The Fermi velocity of NbC (rock salt) as a function of strain along [001] under uniaxial stress

The question here concerns NbC (rock salt): for what strain along [001] under uniaxial stress is its Fermi velocity equal to 8.15 ×10⁵ m/s, within 0.01 ×10⁵ m/s? I address it with PBEsol, as implemented in ABINIT 10.8.3. Calculations are available only at the following settings: -0.75, 0, +0.75 and +1.5 %.

I started the search at −0.75 %, where the value comes out as 8.22 ×10⁵ m/s. I began at one end of the range of settings, and the result there was too high. All remaining candidates lie on the opposite side, so the second run uses +0.75 %. It gives 8.15 ×10⁵ m/s. This lies within the tolerance of the target, so I end the search here, after two runs.